**Selection of a crystal from point defects in crystals that contain nitrogen by its substitution energy**

Sought: a crystal among 10 point defects in crystals that contain nitrogen whose substitution energy is 2.993 eV, within 0.300 eV. The substitution energy is obtained with r2SCAN in VASP, for one candidate at a time. Earlier calculations provide the change in volume per atom of every candidate. The values are shown below.

| candidate | crystal structure | defect | change in volume (%) |
|---|---|---|---|
| HfTiN2 | Pmmn | Ge-doped, cell of 32 atoms | 1.252 |
| Ta2NbN3 | P-6 | Mo-doped, cell of 36 atoms | −0.276 |
| Ti2CN | I4_1/amd | O-doped, cell of 32 atoms | 0.227 |
| Zr3HfN4 | Cmmm | Nb-doped, cell of 32 atoms | −0.401 |
| Zr2TaNbN4 | Pmm2 | Ti-doped, cell of 32 atoms | −0.507 |
| Zr4Ti4N5 | P-4m2 | V-doped, cell of 26 atoms | −0.162 |
| GaIn3N4 | P3m1 | C-doped, cell of 32 atoms | 0.456 |
| SiGeSnN4 | Imma | Al-doped, cell of 28 atoms | −0.291 |
| Nb2Cr2CN | P4mm | W-doped, cell of 24 atoms | −0.766 |
| Ti2NbMoN4 | P-3m1 | Sb-doped, cell of 32 atoms | 2.472 |

Earlier results for point defects in crystals that contain nitrogen show that those with a larger change in volume per atom mostly have a higher substitution energy. This was used to guide the choice of candidates.

First, W-doped Nb2Cr2CN is calculated, giving a substitution energy of 1.135 eV.

The last value lies below the target. Moving to a larger change in volume per atom, V-doped Zr4Ti4N5 (−0.162 %) is calculated, and 0.710 eV is obtained.

Contrary to the rule of thumb, V-doped Zr4Ti4N5 lies further from the target. The change in volume per atom alone therefore does not decide the result, and the search goes on. Since the value is too low, a candidate with a larger change in volume per atom is chosen. C-doped GaIn3N4 (0.456 %) gives 3.179 eV.

The target 2.993 eV is thereby met, so this crystal was taken as the one looked for.